For Si3N4 (P6_3/m), the pressure is varied until the band gap is within 0.009 eV of 4.449 eV. The runs use PBE+D3(BJ) in ABINIT. Geometries come from a prior relaxation with PBEsol. Only the following settings can be computed: 0, 4, 8 and 16 GPa.

The initial run is at 0 GPa. It gives 4.341 eV. Starting from an extreme setting gave a value that is too low. That leaves settings on one side only, and the next run, with 4 GPa, gives 4.394 eV.

The last two runs define a straight line that meets the target at about 8.2 GPa. Running at the nearest available setting, 8 GPa, gives 4.443 eV. The result lies close enough to the target of 4.449 eV, so no further run is needed.